Search for a target effective electron mass among crystals of three elements

Among 11 crystals of three elements, a crystal with an effective electron mass of 0.283 mₑ, within 0.010 mₑ, was sought by calculating the effective electron mass of one candidate after another with HSE06 in VASP 6.6.1. The crystal structures used in these calculations had previously been relaxed with r2SCAN.

The table below lists the candidates together with their minimum direct gap, taken from earlier calculations.

```
candidate  structure  minimum direct gap (eV)
AgPO3            R-3                     2.88
SrCa2Se3       P-3m1                     3.91
ScIn2N3         Immm                     2.38
Cu2SiSe3          Cc                     1.43
Mg3Hg2Se5      I-4m2                     1.44
Al2TeC         I-42d                     1.41
SrCa2Te3       P-3m1                     3.37
NaBO2          I-42d                     8.46
Al2CO          P-4m2                     2.33
Mg3Hg2Te5      I-4m2                     1.40
Zn3Te2Se        Imm2                     2.05
```

Among crystals of three elements, a larger minimum direct gap has in earlier results mostly gone with a larger effective electron mass, which served as a guide in choosing the next candidate.

The search begins with NaBO2, which gives 0.543 mₑ. The result lies above the target, and the search moves to a smaller minimum direct gap. For SrCa2Se3 (3.91 eV) the calculation yields 0.378 mₑ. Too high a value calls for a smaller minimum direct gap, so Al2CO, with 2.33 eV, follows and gives 0.280 mₑ. This crystal is therefore the one that was sought, and the search ended there.